In this example, runs with PET-OMAD-S in UPET are made at different settings of pressure until the density of TaAlO4 (Cmmm) lies within 0.010 g/cm³ of 7.285 g/cm³. Only the settings 0, 3, 6 and 9 GPa can be computed.

Starting at 6 GPa, the calculation gives 7.480 g/cm³. The value so far is too high. Since pressure raises the density, the next setting is 3 GPa, which gives 7.387 g/cm³.

A linear estimate gives about -0.3 GPa. The next run uses the nearest available setting, 0 GPa, and yields 7.288 g/cm³. The target is reached within the tolerance after three runs, and the search ends here.